Crystals that contain gallium with a given minimum direct gap

Which of 13 crystals that contain gallium has a minimum direct gap of 1.516 eV, within 0.100 eV? The minimum direct gap is calculated for one candidate at a time with HSE06 in VASP. Before these calculations, the structures were relaxed with r2SCAN.

Each candidate's mean atomic mass, known in advance, is given below.

<table>
<tr><th>candidate</th><th>structure</th><th>mean atomic mass (u)</th></tr>
<tr><td>GaHgSbTe</td><td>R3m</td><td>129.9</td></tr>
<tr><td>AlGaInN3</td><td>I4mm</td><td>42.3</td></tr>
<tr><td>Ga2S3</td><td>Imm2</td><td>47.1</td></tr>
<tr><td>GaInAs2</td><td>Pmn2_1</td><td>83.6</td></tr>
<tr><td>LiGaSiO4</td><td>C2/m</td><td>24.1</td></tr>
<tr><td>AlGa3PN3</td><td>Cm</td><td>38.6</td></tr>
<tr><td>Ga3In2As5</td><td>Imm2</td><td>81.3</td></tr>
<tr><td>Ga2BSbAs2</td><td>P3m1</td><td>70.3</td></tr>
<tr><td>Ga3SbAs2</td><td>P3m1</td><td>80.1</td></tr>
<tr><td>AlGa2As3</td><td>P3m1</td><td>65.2</td></tr>
<tr><td>AlGa2In2As5</td><td>R3m</td><td>77.1</td></tr>
<tr><td>Ga2S3</td><td>I4_1md</td><td>47.1</td></tr>
<tr><td>V2AlGaO8</td><td>P-1</td><td>27.2</td></tr>
</table>

Among crystals that contain gallium, a higher mean atomic mass has mostly gone with a smaller minimum direct gap in earlier results. The choice of candidates follows this rule. Starting with AlGa2In2As5, the result is 0.741 eV. Too low, so the search turns to a lower mean atomic mass, choosing AlGa2As3 (65.2 u), which gives 1.685 eV. From the last two results, a linear estimate gives a mean atomic mass of about 67.3 u. The closest candidate left is Ga2BSbAs2 (70.3 u), which gives 1.506 eV. This crystal is therefore the one sought, and the search ends.